### Searching over share of O replaced by S for a target lattice parameter c in LiNbO2 (P6_3/mmc)

For LiNbO2 (P6_3/mmc), we look for the share of O replaced by S that gives a lattice parameter c of 12.8183 Å (within 0.0500 Å). Calculations with PBEsol in VASP 6.6.1 will tell us. The answer must come from the settings we can actually run. Those are 0, 12.5, 50, 87.5 and 100 %, and only those.

Our starting point is 12.5 %. There the value is 10.9412 Å. The result lies below the target. One run gives no direction, so we test 50 %. That gives 12.5499 Å. We are closer, yet not there. Going further, to 87.5 %, we get 12.7191 Å. The last step went the right way, but not far enough. So we go further, to 100 %. It gives 12.8331 Å. That is within the tolerance, so the search ends.